Target: a density of 4.013 g/cm³, within 0.400 g/cm³. Candidates: 10 crystals that contain carbon. Method: SevenNet-0 in SevenNet, one candidate per run.

For each candidate, the known mean atomic mass is given below.

| candidate | structure | mean atomic mass (u) |
|---|---|---|
| Si2GeC3 | P6_3mc | 27 |
| TiSi2C3 | P6_3mc | 23 |
| W3Mo2C5 | Cm | 80 |
| Hf3VC4 | Pm-3m | 79 |
| TaMoCN | Pmm2 | 76 |
| NbSiC2 | P3m1 | 36 |
| KAsCO | R3m | 36 |
| CO2 | P6_322 | 15 |
| In4C3 | R-3m | 71 |
| Si10GeSn4C | Cm | 53 |

Earlier results for crystals that contain carbon show that a higher mean atomic mass mostly goes with a higher density. This guides the choice.

First, KAsCO: the density is 2.033 g/cm³. Since the value is too low, we try Si10GeSn4C. Its mean atomic mass of 53 u is higher. The result is 3.939 g/cm³. The result is close enough to 4.013 g/cm³, so this is the crystal looked for.